## Which pressure brings the density of TiCoAs (half-Heusler) to its target value

Our aim was to locate the pressure at which TiCoAs (half-Heusler) has a density of 7.20 g/cm³, allowing a deviation of 0.02 g/cm³, and we did this through a series of PBE calculations in CP2K. Our runs are restricted to 0, 2.5, 5 and 10 GPa, which means any answer must come from among these points.

A first run at 0 GPa yielded 6.81 g/cm³. Since pressure raises the density, and the value found so far was too low, the search shifted to 2.5 GPa, where the result was 6.92 g/cm³.

Following a straight line through the previous two results, we expected to meet the target at about 8.9 GPa. The closest available setting, 10 GPa, gave 7.20 g/cm³. Since this is within the tolerance, the search was complete.